The task here is to find the biaxial strain in the (001) plane at which the maximum atomic spin moment of HfTi2CrN4 (Pmmm) comes to 2.11 μB, within 0.01 μB. We answer it by calculation with PBEsol in VASP 6.6.1. We are restricted to the settings -2, -1, 0, +1 and +2 %, since these are the only ones for which calculations can be run.

We begin at 0 % and obtain 2.01 μB. The value is too low. Since one run alone does not show which way to go, we make a second at -2 %, which gives 1.92 μB. A straight line through the last two runs reaches the target at about +2.2 %. The nearest setting available is +2 %, which gives 2.10 μB. The target of 2.11 μB is thus met within the tolerance, and the search ends.